## Finding the biaxial strain in the (10-10) plane at which GaN (wurtzite) reaches a target band gap

This search varies the biaxial strain in the (10-10) plane for GaN (wurtzite) until its band gap comes within 0.020 eV of 2.698 eV. Each run uses G0W0@PBEsol in VASP. The crystal structures come from an earlier relaxation with PBE. Runs are possible only at 0, +0.8, +1.6 and +2.4 %.

Starting at 0 %, the calculation returns 2.849 eV. The first run uses the setting at one end of the range and gives a value that is too high. Only settings on one side remain, so +0.8 % comes next. It gives 2.692 eV. This meets the target of 2.698 eV within the tolerance, and the search stops.